The aim is to find the biaxial strain in the (001) plane for which In4P3Cl3 (P-1) has an in-plane stress of -0.70 GPa, with a tolerance of 0.10 GPa. Each run is a calculation with optB88-vdW in CP2K 2026.2. Results can be looked up for the settings -2, -1, +1 and +2 %, but not for any intermediate setting.

Starting at +1 %, we obtain 0.61 GPa. The value so far is too high. Since more stretching needs more tensile stress, the next run moves to -1 %, which gives -0.67 GPa. Since this is within the tolerance, the search is complete.